Which crystal to pick among films that contain antimony for a target ionisation energy

The goal here is to find, among 10 films that contain antimony, one with an ionisation energy of 4.251 eV, within 0.030 eV. Candidates were calculated one after another with PBE in the unnamed code. The table lists the mean nearest-neighbour distance of the candidates, as obtained in earlier calculations.

| candidate | crystal structure | film | mean nearest-neighbour distance (Å) |
|---|---|---|---|
| Ga2BiSb(11-20) | R3m | 9.0 Å | 2.709 |
| In4SbAs3(11-20) | P3m1 | 8.9 Å | 2.675 |
| Al3InSb2P2(010) | Cm | 4.2 Å | 2.428 |
| AlIn4Sb3As2(11-20) | R3m | 4.5 Å | 2.662 |
| CaZn2Sb2(10-11) | P-3m1 | 13.8 Å | 2.769 |
| ZnCdSb4(110) | F222 | 6.9 Å | 2.752 |
| Ga3InSb2As2(11-20) | P3m1 | 6.4 Å | 2.559 |
| Al2Ga2Sb3As(11-20) | R3m | 8.7 Å | 2.600 |
| GaSb(110) | zinc blende | 13.2 Å | 2.679 |
| LiSbSe2(010) | P2_1/m | 14.4 Å | 2.630 |

Earlier data on films that contain antimony point the way here. Those with a larger mean nearest-neighbour distance mostly show a lower ionisation energy.

1. A first calculation for CaZn2Sb2(10-11) yields an ionisation energy of 3.948 eV.
2. Below the target, so the search turns to a smaller mean nearest-neighbour distance. For Ga2BiSb(11-20), with a mean nearest-neighbour distance of 2.709 Å, the result is 4.271 eV.

That matches the target of 4.251 eV, and the search ends with this crystal.